# Cd2SeS (P3m1): the strain along [0001] under uniaxial stress required for a given volume per atom

It was to be found at which strain along [0001] under uniaxial stress the volume per atom of Cd2SeS (P3m1) comes to 27.13 Å³, within 0.01 Å³. For this, calculations were run with MACE-MPA-0+D3(BJ) in MACE 0.3.16. Only 0, +0.5, +1 and +1.5 % are available as settings for these runs.

A value of 27.09 Å³ was obtained from the first run, at 0 %. The run so far gave a value that is too low, and stretching a crystal usually gives it more volume. This points towards +1 %, which was run next and gave 27.17 Å³. A straight line through the last two results gives about +0.50 % for the target. The nearest available setting is +0.5 %, which gave 27.13 Å³. With this result the target of 27.13 Å³ is reached within the tolerance, and the search was ended after three runs.